The aim was to find which of 10 crystals that contain aluminium had a band gap of 1.298 eV, within 0.060 eV. The band gap was calculated for one candidate at a time with optB88-vdW in SIESTA 5.4.2. The structures used here came from an earlier relaxation with PBE.

Each candidate's mean atomic mass, known beforehand, is given in the table below.

| candidate | structure | mean atomic mass (u) |
|---|---|---|
| Ta3Al3N8 | R-3m | 53 |
| Sc4AlN5 | R-3m | 28 |
| AlGaInP3 | Imm2 | 51 |
| Al8CoCu3 | C2 | 39 |
| ScAl2Ga3N6 | Cm | 33 |
| Al5Sb2P3 | R3m | 47 |
| Nb4AlTe8 | F-43m | 109 |
| Lu2Al3Fe | R-3m | 81 |
| LiAlS2 | R3m | 25 |
| AlNi2As | Pmc2_1 | 55 |

For crystals that contain aluminium, a higher mean atomic mass had mostly gone with a smaller band gap in earlier results, and this was used to decide which candidate to try. The calculation for AlGaInP3, taken first, gave 1.419 eV. Being too high, the result pointed to a higher mean atomic mass. AlNi2As (55 u) was calculated next and gave 0.000 eV. This was too low, so a crystal with a lower mean atomic mass came next: Ta3Al3N8, whose mean atomic mass was 53 u. It gave 1.339 eV. This was the crystal that was sought, and the search stopped after three runs.